## Adjusting pressure to reach a target lattice parameter a in SrCu2O3 (Cmmm)

This search looks for the pressure that brings the lattice parameter a of SrCu2O3 (Cmmm) to 3.8948 Å within 0.0010 Å. All runs use PBEsol in Quantum ESPRESSO. Runs are possible only at the following settings: 0, 1.5, 3 and 4.5 GPa.

A first run at 0 GPa comes out at 3.9151 Å. So far the result is too high. It is known that pressure usually shortens the lattice parameters. Following this, the search moves to 1.5 GPa and obtains 3.9043 Å. Following a linear estimate from the last two results, the target lies near 2.8 GPa, so the next run is at 3 GPa. It gives 3.8944 Å. With this result inside the tolerance, no further runs are needed.